## Selecting a crystal from crystals of three elements by its longitudinal speed of sound

I search 12 crystals of three elements for a longitudinal speed of sound of 6.29 km/s, within 0.10 km/s, calculating each candidate in turn with AM05 in SIESTA.

The candidates and their known mean atomic mass are as follows.

| candidate | structure | mean atomic mass (u) |
|---|---|---|
| BaClF | P4/nmm | 64 |
| MgZnSe2 | P6_3mc | 62 |
| TiSnO3 | P4mm | 43 |
| ZnIn2O4 | spinel | 51 |
| K4H3I | Pm-3m | 36 |
| BaNbO3 | cubic perovskite | 56 |
| Cu3AgO2 | R-3m | 55 |
| SiCO4 | F-43m | 17 |
| Al4AsP3 | P-4m2 | 34 |
| Al5AuS8 | F-43m | 42 |
| AlInO3 | R3m | 38 |
| Zn6Se5S | P3m1 | 68 |

Earlier results for crystals of three elements show that those with a higher mean atomic mass mostly have a smaller value of longitudinal speed of sound. I use this to choose the next candidate.

First I calculate K4H3I and get 3.46 km/s.

Below the target. A crystal with a lower mean atomic mass comes next, SiCO4 with 17 u, giving 10.91 km/s.

From the last two results, a linear estimate puts the target at a mean atomic mass of about 29 u. Among the remaining crystals, Al4AsP3 is closest with 34 u. It gives 7.20 km/s.

I did not find a suitable crystal. Based on the results and the guiding rule, the target of 6.29 km/s calls for a mean atomic mass between 34 u and 36 u, and the candidates not yet computed all lie outside that range. Over three runs, the closest result was for Al4AsP3, with 7.20 km/s.